This section determines the biaxial strain in the (0001) plane at which BN (P6_3/mmc) has a band gap of 3.317 eV, within 0.010 eV, using GFN1-xTB in tblite 0.8.0. Calculations can only be run at -0.75, 0, +0.75 and +1.5 %.

A first run at 0 % results in 3.348 eV. Since the value is too high and the direction is not yet known, a second run follows at +1.5 %, giving 3.211 eV. With the target bracketed by 0 % and +1.5 %, the run at +0.75 % follows, giving 3.281 eV. No setting reaches the target. The results for the neighbouring settings 0 % and +0.75 % lie on either side of 3.317 eV, but neither is within the tolerance. Closest is 0 %, at 3.348 eV. A straight line between the two results crosses 3.317 eV at about +0.35 %.

In the table that follows, each run is given in the order in which it was performed.

```
strain (%),band gap (eV)
0,3.348
1.5,3.211
0.75,3.281
```